Calculations with SevenNet-0+D3(BJ) in SevenNet 0.13.0 are used to find a biaxial strain in the (0001) plane for WMoTe2S2 (P3m1). At that setting, the in-plane stress should equal 1.250 GPa within 0.300 GPa. Runs are possible at -1.5, -0.75, +0.75 and +1.5 %, and at no other setting.

The search starts at +1.5 %, which gives 2.531 GPa.

The current value is too high. We recall that more stretching needs more tensile stress. This points to -0.75 % as the next setting, and the calculation gives -1.477 GPa.

A linear estimate from the last two results points to about +0.78 %. We take the closest setting, +0.75 %, and obtain 1.318 GPa.

The target of 1.250 GPa is thus met. The search required three runs.